# The ionisation energy of SiGe (Pmma) as a function of the thickness of a hydrogen-capped film with (100) faces

The aim of this part is to find the thickness of a hydrogen-capped film with (100) faces at which the ionisation energy of SiGe (Pmma) reaches 4.56 eV, to within 0.02 eV, using PBE calculations in GPAW. Only the settings 4, 5.9, 7.9 and 9.9 Å were available for the runs.

The first run, at 7.9 Å, gives 4.63 eV.

As the value so far is too high and one run gives no direction, a second calculation at 9.9 Å was carried out, with the result 4.56 eV. As this falls within the allowed deviation from 4.56 eV, the search stopped here, having taken two runs in total.